We searched among 12 selenium-doped crystals for one with a maximum gap near the Fermi level of 2.257 eV, within 0.090 eV, calculating the maximum gap near the Fermi level of one candidate at a time with r2SCAN+D3(BJ) in the unnamed code. From earlier calculations, the change in volume per atom was available for all candidates, as shown here.

| candidate | crystal structure | defect | change in volume (%) |
|---|---|---|---|
| CuCSN | R3m | Se-doped, cell of 32 atoms | 1.78 |
| As2S3 | C2/m | Se-doped, cell of 30 atoms | 1.46 |
| SiS2 | CdI2 type | Se-doped, cell of 54 atoms | 0.58 |
| WMoS4 | Cm | Se-doped, cell of 36 atoms | 0.69 |
| BiI | C2/m | Se-doped, cell of 24 atoms | -2.45 |
| CaSnO3 | R-3 | Se-doped, cell of 40 atoms | 3.41 |
| Sc2S3 | Fddd | Se-doped, cell of 40 atoms | 0.56 |
| ZnAg2SiS4 | Pc | Se-doped, cell of 32 atoms | 0.88 |
| InSbTe2S | R3m | Se-doped, cell of 35 atoms | -0.28 |
| Al2AsP | P3m1 | Se-doped, cell of 48 atoms | 0.20 |
| HfS2 | CdI2 type | Se-doped, cell of 27 atoms | 0.82 |
| BeCl2 | Ibam | Se-doped, cell of 30 atoms | 0.80 |

The choice was guided by earlier results for selenium-doped crystals: among them, a larger change in volume per atom mostly came with a larger maximum gap near the Fermi level.

Starting with Se-doped As2S3, we found a maximum gap near the Fermi level of 0.725 eV. The last value fell short of the target, so Se-doped CaSnO3, with its larger change in volume per atom of 3.41 %, was calculated next, giving 2.946 eV. The last value exceeded the target, so Se-doped CuCSN, with its smaller change in volume per atom of 1.78 %, was calculated next, giving 2.282 eV. The result was within the tolerance of the target, which identified this crystal as the one sought.